## Matching a set volume per atom for InAs (zinc blende) by varying the share of In replaced by B

Runs with PBEsol in Quantum ESPRESSO are used to determine the share of In replaced by B at which InAs (zinc blende) has a volume per atom of 22.086 Å³, within 0.800 Å³. Results can only be obtained for 0, 25, 50, 75 and 100 %.

Starting at 100 %, the result is 13.651 Å³.

With the first result too low at an end of the range, only one side of the settings was left to try. Setting 50 % came next and yielded 20.077 Å³.

A linear estimate from the last two runs puts the target at roughly 34 %. The closest setting available is 25 %, and it gives 23.860 Å³.

Neither 25 % nor 50 % gives a result within the tolerance, although the target, 22.086 Å³, lies between them. The closer of the pair is 25 %, at 23.860 Å³. Interpolating linearly between them gives an estimate of about 37 %.

Below is the full set of runs, listed in the order performed.

```
share replaced (%)  volume per atom (Å³)
100                               13.651
50                                20.077
25                                23.860
```